Here it is shown how the biaxial strain in the (0001) plane can be found at which the minimum direct gap of In3BiO6 (R3) equals 2.295 eV to within 0.010 eV. Each run is a calculation with PBE in Quantum ESPRESSO. The crystal structures used here had been relaxed beforehand with a different method, PBEsol. It should be kept in mind that runs are possible at -1, 0, +1 and +2 % and at no other settings.

To begin with, a calculation is made at 0 %. It gives 2.366 eV. The result is too high, but with only one run it is not known which way the setting should be changed. A second run is therefore made at +1 %, and 2.296 eV is obtained. The difference from the target, 2.295 eV, is now within the tolerance, so the search can be ended.